# Selecting from crystals that contain scandium by minimum direct gap

Among 11 crystals that contain scandium, we look for a minimum direct gap of 3.9 eV, to within 0.1 eV, running PBEsol in Quantum ESPRESSO for one candidate after another.

The formation energy of each candidate is known from earlier calculations, as listed below.

```
candidate   structure  formation energy (eV/atom)
MgScSe2I        I-4m2                       -1.23
Mg3ScGaO6         R3m                       -2.74
ScGaP2O8          P-4                       -2.53
ScInSi2O7          C2                       -2.80
ScAl7N8            Cm                       -1.50
LiScNbBiO6         Pm                       -2.47
MgSc2O4        spinel                       -3.37
Sc3BN4             Pm                       -1.40
ScGa5N6            Cm                       -0.77
Sc2GaInN4        P2/m                       -1.01
Sc2AlIn2N5       Imm2                       -0.94
```

Among crystals that contain scandium, earlier results show that a higher formation energy mostly goes with a smaller minimum direct gap, and the choice follows this. For ScGaP2O8, the first candidate, the minimum direct gap is 5.0 eV. Since the result exceeds the target, ScAl7N8 follows, with a higher formation energy of -1.50 eV/atom, and yields 3.9 eV. This crystal is the one sought, matching 3.9 eV. The search ends after two runs.